Li2TaNbS6 (R3): biaxial strain in the (0001) plane required for a given density

For Li2TaNbS6 (R3), the biaxial strain in the (0001) plane giving a density of 4.14 g/cm³, to within 0.01 g/cm³, was sought through a series of calculations with PBE in GPAW. The runs were restricted to the following settings: -2, -1, 0, +1 and +2 %.

The search began at 0 %, where the calculation gave 4.09 g/cm³.

The value so far was too low. Since stretching a crystal usually lowers its density, the next run used −1 %, which gave 4.14 g/cm³. This was within the tolerance, and the search ended.